Selecting among crystals of three elements by minimum direct gap

Among 12 crystals of three elements, we seek one with a minimum direct gap of 3.5 eV, allowing a deviation of 0.2 eV. Each candidate is calculated separately with PBEsol, using ABINIT. For every candidate, the mean atomic mass is known in advance and is listed in the following table.

\begin{tabular}{lr}
\hline
candidate & mean atomic mass (u) \\
\hline
Na2SeO4 (Cmcm) & 27.0 \\
YAl7N8 (Cmmm) & 24.4 \\
YTaO4 (I4\_1/a) & 55.6 \\
In8AsP7 (Cm) & 75.6 \\
ScAlO3 (R32) & 24.0 \\
Cs4SnS4 (P-43m) & 86.5 \\
ZrHfS4 (P-4m2) & 66.3 \\
ScBO3 (R-3c) & 20.8 \\
YNiBi (half-Heusler) & 118.9 \\
LiAlO2 (Pna2\_1) & 16.5 \\
NaRhO2 (R-3m) & 39.5 \\
AlInO3 (R-3) & 38.0 \\
\hline
\end{tabular}

Earlier results for crystals of three elements show that those with a higher mean atomic mass mostly have a smaller minimum direct gap, and this guided the choice of candidates.

The first candidate is ZrHfS4, which gives 0.8 eV. The result is too low. A crystal with a lower mean atomic mass is chosen next, namely LiAlO2, with 16.5 u, and the calculation gives 5.2 eV. A straight line through the last two results puts the target at a mean atomic mass of about 35.7 u. Of the candidates left, AlInO3 comes closest, with 38.0 u, and gives 2.8 eV. A linear estimate from the last two results suggests a mean atomic mass of about 31.7 u. Among the crystals not yet calculated, Na2SeO4 is the closest, at 27.0 u, and its result is 3.6 eV. With this the search ended, since this crystal meets the target of 3.5 eV, after four runs in total.